Which pressure gives Ga2O3 (R-3c) the wanted elastic constant C12

Problem: at which pressure does the elastic constant C12 of Ga2O3 (R-3c) reach 199 GPa, within 2 GPa? I answer this with PBEsol calculations in VASP. I can only carry out calculations at 0, 3, 6 and 12 GPa and at no other setting.

The first run, at 0 GPa, gives 176 GPa. I began with the setting at the end of the range. The value there is too low, so the remaining candidates all lie on one side, and I continue with 3 GPa, which gives 187 GPa.

I draw a straight line through the last two results. It meets the target near 6.3 GPa, so I run at 6 GPa, the closest setting, and get 199 GPa. This is within the tolerance, so the search ends here after three runs.